This search looked for the biaxial strain in the (110) plane at which GaN (zinc blende) had an electronic permittivity of 6.080, within 0.020. All runs used PBEsol in VASP. Runs could be carried out only at -1.2, 0, +1.2 and +2.4 %.

At 0 %, the first calculation gave 5.942. This came out too low, but one run alone did not show the direction, so a second run followed at -1.2 %, giving 5.845. A straight line through the last two runs reached the target at about +1.7 %. The nearest available setting was +1.2 %, which gave 6.071. This met the requirement, and no further runs were made.